In this example we had 11 crystals of four elements and wanted to find one with an effective electron mass of 1.65 mₑ, within 0.06 mₑ. We calculated the effective electron mass with revPBE in GPAW, one candidate at a time. Before these calculations, the crystal structures had been relaxed with PBEsol.

Before starting, we collected the band gap of every candidate from earlier calculations, as shown in the following table.

| candidate | band gap (eV) |
|---|---|
| BaSrTi2O6 (P4mm) | 1.914 |
| Na2TiMoO6 (R3) | 1.983 |
| Sr2ScNbO6 (Amm2) | 1.631 |
| Rb2LiBiCl6 (P4/mmm) | 1.578 |
| ZrTi3SO7 (Cm) | 1.790 |
| ZrSnPb2O6 (Pmm2) | 2.300 |
| Zn2Cd4Te5Se (Pmm2) | 0.877 |
| Zn2GeSnO6 (R3) | 1.390 |
| Al4GaInN6 (Cm) | 2.395 |
| Cs2MnH5F (I4mm) | 2.000 |
| LaMg2TaO6 (R-3) | 4.398 |

Among crystals of four elements, a larger band gap had mostly gone together with a larger effective electron mass in earlier results. This pattern helped us decide which candidate to try.

The search started with ZrSnPb2O6. The calculation gave 0.47 mₑ. We were below the target. Following the rule of thumb, we tried Al4GaInN6, whose band gap of 2.395 eV is larger. The result was 0.25 mₑ. Here the rule of thumb failed: the result for Al4GaInN6 was further from the target than before. Other things besides the band gap played a part, so we went on. We were below the target. Following the rule of thumb, we tried LaMg2TaO6, whose band gap of 4.398 eV is larger. The result was 1.60 mₑ. This was the crystal we had been looking for, so the search stopped here.